Finding the share of Se replaced by Te at which Pb2SeS (single layer) has the mean nearest-neighbour distance we want

Take Pb2SeS (single layer). We change its share of Se replaced by Te until the mean nearest-neighbour distance is 2.8368 Å, within 0.0030 Å. The calculations are SevenNet-l3i5, done in SevenNet 0.13.0. Nothing between the listed points is computed. The available settings are 0, 25, 50, 75 and 100 %.

We start at 0 %. The result is 2.7680 Å. At the extreme setting used first, the computed value is too low. The remaining settings lie on a single side, and 50 % is taken next. It gives 2.8019 Å. Right direction, too small a step. We push on to 100 %. The result is 2.8375 Å. That result falls inside the tolerance. The search ends here, with three runs in total. If we interpolate between the runs, we get about 99.0 % for exactly 2.8368 Å.